**Locating the biaxial strain in the (001) plane that yields a desired mean nearest-neighbour distance for CrMoN2 (Pmm2)**

The aim is a mean nearest-neighbour distance of 2.107 Å (tolerance 0.001 Å) for CrMoN2 (Pmm2), to be reached by varying the biaxial strain in the (001) plane. Calculations use PET-OMat-S in UPET 0.3.1. Calculations are available only at -1, 0, +1 and +2 %.

We start at 0 % and obtain 2.094 Å. The value obtained so far is too low. It is known that stretching a crystal usually moves its atoms apart, so the search moves to +2 % and obtains 2.107 Å. This lies within the tolerance, and the search ends after two runs.